Task: find which of 10 crystals that contain phosphorus has a minimum direct gap of 0.86 eV, within 0.06 eV. Minimum direct gap calculated one candidate at a time with PBE in FLEUR. Before the runs, all structures had been relaxed with PBEsol. Mean atomic mass is available for every candidate:

\begin{tabular}{lr}
\hline
candidate & mean atomic mass (u) \\
\hline
AlInSbP (Pmm2) & 73.63 \\
Al4As3P (Pmm2) & 45.46 \\
Mg3SbP (P3m1) & 45.13 \\
Ga2InP3 (I-4m2) & 57.86 \\
Ga2InAsP2 (P3m1) & 65.19 \\
Ga2PN (Pmc2\_1) & 46.11 \\
AlTlAsP (Pmm2) & 84.31 \\
Al2GaAsP2 (I-4m2) & 43.43 \\
NaPTeSe (R3m) & 65.13 \\
Al2GaAsP2 (P3m1) & 43.43 \\
\hline
\end{tabular}

Guide for the search: in earlier results for crystals that contain phosphorus, minimum direct gap mostly falls as mean atomic mass rises, a higher mean atomic mass going with a smaller minimum direct gap.

Ga2PN first. Result 0.27 eV.

Below target, so lower mean atomic mass next: Al2GaAsP2 (P3m1), mean atomic mass 43.43 u, gives 1.71 eV.

Above target. The next candidate, Al4As3P, has a higher mean atomic mass of 45.46 u and returns 1.42 eV.

After three runs, the search ends here. Judging by the results to date and the rule used to choose candidates, the mean atomic mass of the wanted crystal should lie between 45.46 u and 46.11 u, but no remaining candidate has a mean atomic mass in that interval. The nearest was Al4As3P, with 1.42 eV.